Calculations with PET-OMat-S in UPET locate the strain along [001] under uniaxial stress at which the density of HfTiO4 (P2_1) comes to 7.35 g/cm³, accepting a deviation of 0.01 g/cm³. We compute this quantity only at 0, +1, +2 and +3 %.

Starting at 0 %, we obtain a value of 7.43 g/cm³.

The value so far is too high. Since stretching a crystal usually lowers its density, the next run uses +2 %, which gives 7.35 g/cm³. With this value inside the tolerance around the target of 7.35 g/cm³, the search concludes.